The candidates are 13 crystals of two elements. The goal is an elastic constant C11 of 166.33 GPa, within 10.00 GPa. Each candidate is calculated separately with PBEsol in the unnamed plane-wave code. The following table lists the volume per atom of each candidate. These values come from earlier calculations.

```
candidate,structure,volume per atom (Å³)
MgIn3,Cu3Au type,23.85
Nb3Ni,Pm-3n,15.92
LiTi2,P6_3/mmc,15.78
GaP,wurtzite,20.10
NiAg3,P-6m2,15.14
LaBi,rock salt,35.24
WB2,P6_3/mmc,9.06
Ni4N,Pm-3m,9.91
NbZn2,cubic Laves,14.44
Nb2W3,I4/mmm,16.30
ZrRu,CsCl type,16.88
ZrTe,NiAs type,23.15
MgTe3,P-42_1m,32.77
```

Earlier results for crystals of two elements show that those with a larger volume per atom mostly have a lower elastic constant C11. This guides the choice of candidates.

The search begins with NiAg3, which gives an elastic constant C11 of 216.13 GPa. The value is too high. ZrRu is calculated next, because its volume per atom of 16.88 Å³ is larger. The result is 356.68 GPa. ZrRu breaks the expected tendency. Its result is further from the target than before. The volume per atom is therefore not the only factor. Since the value is too high, the next crystal needs a larger volume per atom. MgIn3 has a volume per atom of 23.85 Å³. Its calculated value is 54.84 GPa. The linear estimate through the last two points is a volume per atom of about 21.28 Å³. No remaining candidate matches it exactly. GaP is nearest, at 20.10 Å³, and gives 161.29 GPa. The sought crystal has been found. No further candidates are checked.